Which of 12 crystals that contain molybdenum has a mean nearest-neighbour distance of 2.5806 Å, within 0.0200 Å? We calculated the mean nearest-neighbour distance with TM in VASP 6.6.1, one candidate at a time.

The known values of the mean atomic mass for the candidates are given in the following table.

| candidate | mean atomic mass (u) |
|---|---|
| PtMo3 (Pm-3n) | 121 |
| MoC (WC type) | 54 |
| Sr4WMoO8 (Cmmm) | 54 |
| TaMo2N3 (R32) | 69 |
| Ta2WMoP4 (Pmm2) | 96 |
| Al3Mo4 (P6/mmm) | 66 |
| MoSiGe (F222) | 66 |
| VMoB2 (Amm2) | 42 |
| Ta2WMoC4 (Pmm2) | 86 |
| RhIrWMo (Pmmm) | 144 |
| ZrMo3CN3 (Amm2) | 54 |
| AlIrWMo (Pmmm) | 125 |

Earlier results for crystals that contain molybdenum show that those with a higher mean atomic mass mostly have a larger mean nearest-neighbour distance. This trend was used to guide the choice among the candidates.

For AlIrWMo, the first candidate, the calculation yields 2.6296 Å. To lower the result, we selected a crystal with a lower mean atomic mass: PtMo3, at 121 u. Its calculation yields 2.5619 Å. This crystal thus satisfies the target of 2.5806 Å within the tolerance and is the one sought.